The lattice parameter a of HfTaMoC3 (P-3m1) is to reach 3.1466 Å, within 0.0030 Å, by a suitable choice of pressure. Calculations with MACE-MPA-0 in MACE find it. Runs are possible only at 0, 5, 10, 15 and 20 GPa.

At 0 GPa, the first run gives 3.1850 Å.

The value is too high. We know that pressure usually shortens the lattice parameters, so 10 GPa is the setting to try, and it yields 3.1544 Å.

The last step went the right way but not far enough, so the next run is at 15 GPa, further on. It gives 3.1406 Å.

No setting meets the tolerance. The target 3.1466 Å lies between the results for the neighbours 10 GPa and 15 GPa, but neither is close enough. The nearer is 15 GPa, with 3.1406 Å, and a straight line between the two reaches 3.1466 Å at about 12.8 GPa.